# Finding the strain along [0001] under uniaxial stress that gives ScN (P6_3/mmc) a chosen minimum optical phonon frequency

Below, the strain along [0001] under uniaxial stress is varied for ScN (P6_3/mmc) until its minimum optical phonon frequency lies within 0.90 cm⁻¹ of 285.89 cm⁻¹. The calculations were done in the unnamed code with revPBE+D3(BJ)-ATM. Results can be looked up for the settings -3, -2, -1 and 0 %, but not for any intermediate setting.

Starting at 0 %, we obtain 247.80 cm⁻¹. The first run was made at an extreme setting, and the result was below the target. Only one side of the range is left to try. With -2 % the value is 282.99 cm⁻¹. Right direction, not far enough. The next run is at -3 %, which gives 285.34 cm⁻¹. With this result the target of 285.89 cm⁻¹ is met, and the search ends.